The question is at which share of Si replaced by C the volume per atom of Si (diamond) reaches 7.177 Å³, within 0.500 Å³. Calculations with PBE in ABINIT 10.8.3 answer it. Calculations are available only at 0, 37.5, 50, 87.5 and 100 %.

The first run is at 0 %. It gives 20.433 Å³.

With the starting setting at the edge of what is available and its result above the target, the search can only proceed in one direction. It moves to 50 %, where the calculation returns 10.474 Å³.

The last step helped but did not go far enough. The next run, at 87.5 %, goes further. It gives 6.901 Å³.

This value is close enough to 7.177 Å³. The search ends after three runs.

If we interpolate between the runs, exactly 7.177 Å³ corresponds to about 84.6 %.